**Finding the right change in volume per atom among point defects in crystals that contain oxygen**

We search 11 point defects in crystals that contain oxygen for a change in volume per atom of 2.10 %, within 0.20 %, calculating one candidate after another with MACE-MPA-0 as implemented in MACE. The table below summarizes what earlier calculations give for the distance to the site's neighbours of each candidate.

\begin{tabular}{lrrr}
\hline
candidate & crystal structure & defect & mean distance to neighbours (Å) \\
\hline
MgZnSi2O6 & R3 & 7.14\% Ga & 1.9828 \\
Ga3InO6 & R3 & Mg-doped, cell of 40 atoms & 2.1191 \\
Cu2O & Pn-3m & Mn-doped, cell of 48 atoms & 1.9438 \\
Ba2TiRuO6 & Fm-3m & V-doped, cell of 40 atoms & 1.9967 \\
NiO & I4/mmm & 25\% Fe, +2.4\% biaxial strain in the (001) plane & 2.1762 \\
Cu7AgO4 & P2/m & Cl-doped, cell of 24 atoms & 2.5045 \\
Rb2Al2As2O7 & Imm2 & 7.14\% N & 1.8058 \\
Zn3CdO4 & P3m1 & Li-doped, cell of 32 atoms & 2.0348 \\
HfTiPb2O6 & Amm2 & Zr-doped, cell of 40 atoms & 2.1226 \\
Ba3ZrNb2O9 & P-3m1 & 25\% Bi & 2.3767 \\
VO2 & rutile & 25\% Cr & 2.0058 \\
\hline
\end{tabular}

For point defects in crystals that contain oxygen, a larger distance to the site's neighbours has mostly gone along with a larger change in volume per atom in earlier results. That trend guides which candidate to try.

We begin with Ba3ZrNb2O9 with 25% Bi, whose change in volume per atom comes out as 5.74 %.

That is too high, so we turn to a crystal with a smaller distance to the site's neighbours: VO2 with 25% Cr, whose distance to the site's neighbours is 2.0058 Å. It gives 0.13 %.

A linear estimate from the last two results points to a distance to the site's neighbours near 2.1360 Å. The nearest remaining candidate is Zr-doped HfTiPb2O6, at 2.1226 Å, which yields 0.69 %.

The last result is too low, which points to a crystal with a larger distance to the site's neighbours. For NiO with 25% Fe, with 2.1762 Å, we get 2.08 %.

That settles it: this is the crystal the search set out to find.